The question is which of 12 crystals that contain cadmium has a transverse speed of sound of 1.618 km/s, within 0.040 km/s. The transverse speed of sound is calculated for one candidate at a time with SevenNet-0 in SevenNet 0.13.0. For all candidates the mean atomic mass is known in advance, as shown in the following table.

| candidate | structure | mean atomic mass (u) |
|---|---|---|
| Cd2GeSnO6 | R3 | 51 |
| ZnCd3Te2Se2 | Cmm2 | 102 |
| CdPd | P4/mmm | 109 |
| Mg6CdO7 | I4/mmm | 26 |
| MnCdS2 | I-42d | 58 |
| MnCdSeS | Cm | 70 |
| Mg3CdN | Pm-3m | 40 |
| CdSiSbN | P3m1 | 69 |
| MgZn2CdTe4 | Cm | 97 |
| Cd3PbTe4 | R3m | 132 |
| Cd2HgSe3 | Imm2 | 110 |
| Mg2ZnCd2Te5 | R3m | 98 |

In earlier results for crystals that contain cadmium, those with a higher mean atomic mass have mostly had a lower transverse speed of sound, and this guides the choice here. The search begins with Cd3PbTe4, for which the transverse speed of sound is 1.159 km/s. The value falls short, so the next choice is Cd2HgSe3, whose mean atomic mass of 110 u is lower. Its result is 1.391 km/s. A linear estimate from the last two results points to a mean atomic mass of roughly 88 u. The nearest remaining crystal is MgZn2CdTe4 (97 u), and its result is 1.578 km/s. That matches the target of 1.618 km/s, and the search ends after three runs.